For Al3Cu4 (I4/mmm), we look for the strain along [001] under uniaxial stress that brings the transverse strain to -0.23 %, within 0.04 %. Each setting is calculated with PBEsol, using VASP 6.6.1. Possible runs are restricted to the settings -1, -0.5, +0.5 and +1 %.

The first run, at +1 %, gives -0.42 %. Current value: too low. Because a crystal that is stretched in one direction usually shrinks across it, the search moves toward -0.5 %. Result: 0.21 %. Drawing a straight line through the last two points puts the target near +0.55 %. We run at +0.5 %, the closest setting, and get -0.21 %. That is close enough to the target -0.23 %, and the search ends after three runs.

The following table sets out each of these runs in the order in which it was made.

```json
[
  {"strain (%)": 1, "transverse strain (%)": -0.42},
  {"strain (%)": -0.5, "transverse strain (%)": 0.21},
  {"strain (%)": 0.5, "transverse strain (%)": -0.21}
]
```